Selection of a crystal by volume per atom from crystals of space group I-42m that contain tin

The aim was to find which of 11 crystals of space group I-42m that contain tin had a volume per atom of 19.142 Å³, within 0.700 Å³. The volume per atom was calculated with PBEsol in GPAW 26.7.0, one candidate at a time. The candidates and their known values of mean atomic mass were as follows.

| candidate | mean atomic mass (u) |
|---|---|
| Rb2HgSnTe4 | 125.08 |
| LaSn2O6 | 52.48 |
| In2Ag7Au5Sn2 | 137.94 |
| Cu2HgSnSe4 | 95.28 |
| Cu2SnO4 | 44.26 |
| Si5Sn3 | 62.07 |
| Na2CdSnTe4 | 98.44 |
| Cu2ZnSnSe4 | 78.38 |
| Ga4Sn3Pb | 105.28 |
| Zr2GeSnO8 | 41.81 |
| ZrSn3O8 | 47.95 |

The choice of candidates followed earlier results for crystals of space group I-42m that contain tin, in which a higher mean atomic mass mostly came with a larger volume per atom.

Calculation began with Cu2SnO4, whose volume per atom came out at 12.261 Å³. Since the value was below the target, the search moved to a higher mean atomic mass with Cu2ZnSnSe4, at 78.38 u, which gave 22.726 Å³. A straight line through the last two results put the target at a mean atomic mass of about 66.69 u. Of the remaining candidates, Si5Sn3 (62.07 u) came nearest and gave 19.544 Å³. This crystal met the tolerance, and the search stopped after three runs.